Screening crystals that contain aluminium by bulk modulus

Here the task is to find, among 12 crystals that contain aluminium, a crystal whose bulk modulus is 83.7 GPa, with a tolerance of 5.0 GPa. Each candidate is calculated separately with LAK, running VASP.

I start from the formation energy of the candidates, which is known from earlier calculations:

\begin{tabular}{lrr}
\hline
candidate & structure & formation energy (eV/atom) \\
\hline
AlInAs2 & P-4m2 & -0.501 \\
Al3Sb2As & P3m1 & -0.314 \\
Al2InAsP2 & P3m1 & -0.567 \\
Al3Pb & Cu3Au type & 0.499 \\
Al4As3P & P-43m & -0.624 \\
Al3As2P & I-4m2 & -0.636 \\
AlP & wurtzite & -0.753 \\
AlNi & CsCl type & -0.615 \\
Al4SbAs3 & Pmm2 & -0.472 \\
YScAlN3 & P3m1 & -1.595 \\
Al4AsP3 & P-43m & -0.711 \\
AlP & zinc blende & -0.762 \\
\hline
\end{tabular}

Within crystals that contain aluminium, earlier results point to a trend: the formation energy and the bulk modulus mostly move in opposite directions. I choose the next candidate with this in mind.

1. Starting with AlInAs2, I get 62.6 GPa.
2. The result is too low. The next candidate should have a lower formation energy, so I take AlP (wurtzite), with −0.753 eV/atom, and obtain 90.2 GPa.
3. Drawing a straight line through the two latest points, I expect the target at a formation energy of about −0.694 eV/atom. I take Al4AsP3, at −0.711 eV/atom, the nearest one left, and obtain 86.0 GPa.

This is near enough to 83.7 GPa, and I take this crystal as the one sought.